Which of 15 crystals that contain hafnium has a shear modulus of 151.9 GPa, within 5.0 GPa? The shear modulus is calculated with PET-OMat-S in UPET 0.3.1, one candidate at a time. Previously calculated values of formation energy are as follows.

<table>
<tr><th>candidate</th><th>structure</th><th>formation energy (eV/atom)</th></tr>
<tr><td>Zr2HfWSi4</td><td>Pm</td><td>-0.639</td></tr>
<tr><td>Zr2HfN3</td><td>P6_3/mmc</td><td>-1.772</td></tr>
<tr><td>HfCo2</td><td>cubic Laves</td><td>-0.375</td></tr>
<tr><td>ZrHf2TiN4</td><td>P2/m</td><td>-1.785</td></tr>
<tr><td>HfTa3Si2</td><td>Fmm2</td><td>-0.588</td></tr>
<tr><td>ZrHfMo2N4</td><td>Cm</td><td>-1.041</td></tr>
<tr><td>Hf2InN3</td><td>Immm</td><td>-0.933</td></tr>
<tr><td>ZrHf2Sn3N8</td><td>C2/m</td><td>-0.729</td></tr>
<tr><td>Hf2Ag</td><td>Cmmm</td><td>0.102</td></tr>
<tr><td>HfZn3</td><td>Fm-3m</td><td>-0.066</td></tr>
<tr><td>HfW2MoN4</td><td>Pm</td><td>-0.684</td></tr>
<tr><td>Zr3Hf2Pb</td><td>P-6m2</td><td>-0.028</td></tr>
<tr><td>HfVWC2</td><td>R3m</td><td>-0.451</td></tr>
<tr><td>HfNbAlC</td><td>P-3m1</td><td>-0.626</td></tr>
<tr><td>Hf2Ni8AsP3</td><td>Amm2</td><td>-0.707</td></tr>
</table>

Earlier results for crystals that contain hafnium show that a higher formation energy mostly comes with a lower shear modulus. This trend guides the choice of candidates.

1. For Zr2HfWSi4, the first candidate, the shear modulus comes out as 97.7 GPa.
2. This is below the target, so the next candidate has a lower formation energy: ZrHfMo2N4, with a formation energy of -1.041 eV/atom. It gives 149.8 GPa.

This matches the target within the tolerance, so this crystal is the one sought.